The aim of this search is a formation energy of −0.434 eV/atom within 0.020 eV/atom among 8 crystals that contain vanadium. The formation energy of each candidate was calculated individually with rSCAN in GPAW.

For reference, the candidates and their mean nearest-neighbour distance, known from earlier calculations, are:

| candidate | structure | mean nearest-neighbour distance (Å) |
|---|---|---|
| VRe | CsCl type | 2.62 |
| VW2N3 | P-6m2 | 2.14 |
| TaVGe4 | Pmc2_1 | 2.59 |
| V2GeC | R3m | 2.17 |
| VMoGe4 | Pmc2_1 | 2.57 |
| Ta2VN3 | P-6m2 | 2.16 |
| VSi2 | P6_422 | 2.48 |
| VCr | CsCl type | 2.51 |

For crystals that contain vanadium, earlier calculations show that the formation energy mostly rises with the mean nearest-neighbour distance: a larger mean nearest-neighbour distance usually comes with a higher formation energy. This guided my choice.

For the first candidate, VRe, the calculation gives −0.413 eV/atom. Because this is too high, I picked TaVGe4 next, with a smaller mean nearest-neighbour distance (2.59 Å). The calculation yields −0.122 eV/atom. The result of TaVGe4 departs from the expected trend and moves away from the target, so more than the mean nearest-neighbour distance is involved. The search went on. To bring the result down, I turned to VSi2, which has a smaller mean nearest-neighbour distance of 2.48 Å. Its result is −0.447 eV/atom. This crystal is therefore the one I was looking for.